**Screening crystals of space group R-3m for a target longitudinal speed of sound**

Which of 13 crystals of space group R-3m reaches a longitudinal speed of sound of 5.83 km/s, within 0.30 km/s? To answer this, the longitudinal speed of sound is computed with PET-MAD-S 1.6 in UPET 0.3.1 for one candidate at a time. The following table gives the volume per atom of the candidates, taken from calculations made earlier.

```
candidate,volume per atom (Å³)
Ta2Nb3N5,10.8
Ra2SrP2O8,15.2
Si2CN,8.7
Tl2BrCl,35.2
AlGaRh2,13.3
Mg5Te3Se2,23.9
KLaTe2,39.0
InCuSn,21.5
Al4GaN5,8.5
Hf2Nb2CN3,11.5
ZnGeSe2,20.5
Ga13C2,19.5
CuScO2,12.7
```

Since, among crystals of space group R-3m, the longitudinal speed of sound has mostly been lower where the volume per atom is larger, the workflow takes this into account when choosing the next candidate.

Starting the search, InCuSn is calculated first and gives 3.43 km/s.

The result falls short of the target, so the search moves to CuScO2, whose volume per atom of 12.7 Å³ is smaller. It gives 6.83 km/s.

From the last two points, a linear estimate suggests a volume per atom of roughly 15.3 Å³. The candidate nearest to this is Ra2SrP2O8, with 15.2 Å³, and its result is 4.05 km/s.

Drawing a straight line through the two most recent results places the target near a volume per atom of 13.6 Å³. The nearest remaining crystal is AlGaRh2, at 13.3 Å³, which yields 5.63 km/s.

With this value the crystal meets the requirement, and no further candidates need to be calculated.